## Search over share of C replaced by Ge for a target volume per atom of SiC (zinc blende)

Goal: a volume per atom of 15.39 Å³ (tolerance 0.50 Å³) for SiC (zinc blende), by adjusting the share of C replaced by Ge. Method: r2SCAN in the unnamed code. The available settings are limited to 0, 25, 50, 75 and 100 %, and I have no runs at any other value.

The first run, at 100 %, gave 21.32 Å³.

Because the first result was too high at the extreme setting, only one side of the range is left to search. I took 50 % next and obtained 15.07 Å³.

The result lies within the tolerance of the target, so no further runs are needed.

Interpolating between the runs, exactly 15.39 Å³ would be reached at about 52.6 %.